To find the strain along [110] under uniaxial stress for which the volume per atom of InPd (CsCl type) is 16.983 Å³ (within 0.004 Å³), I ran a series of PBEsol calculations in Quantum ESPRESSO 7.5. Only -3, -2, -1 and 0 % can be used as settings.

A first run at −2 % results in 16.995 Å³. I found the value to be too high. As stretching a crystal usually gives it more volume, the next setting to try was −3 %, and it gave 16.985 Å³. This is within the tolerance of the target, so I stopped the search here.